Finding the share of Si replaced by Ge that gives Si3N4 (P6_3/m) a set lattice parameter c

The task: find the share of Si replaced by Ge that gives Si3N4 (P6_3/m) a lattice parameter c of 2.920 Å, within 0.009 Å. We calculate with PET-OMat-S in UPET 0.3.1. The runs exist for 0, 16.7, 50, 83.3 and 100 %, and for no other settings.

We start at 16.7 %. The result is 2.954 Å. Too high. To find the direction we need a second point. At 50 % the result is 3.015 Å. The step makes things worse. We reverse and try 0 %. This gives 2.924 Å. That is close enough to 2.920 Å, and we stop here after three runs.